Goal: the share of Ta replaced by Hf at which Ta2VN3 (P-6) has a distance to the site's neighbours of 2.173 Å, within 0.002 Å. Calculations with PBEsol in Quantum ESPRESSO. Choice of setting is restricted to 0, 8.33, 16.67 and 25 %.

At 0 % the result is 2.126 Å. With the first run at an end of the range and its value too low, only one direction is left. Running 8.33 % gives 2.168 Å.

Not yet there, so further on to 16.67 %: 2.170 Å. By a linear estimate the target lies at about 29.2 %. Next run at 25 %, the nearest setting: 2.174 Å. That meets the target of 2.173 Å within tolerance after four runs. Search complete.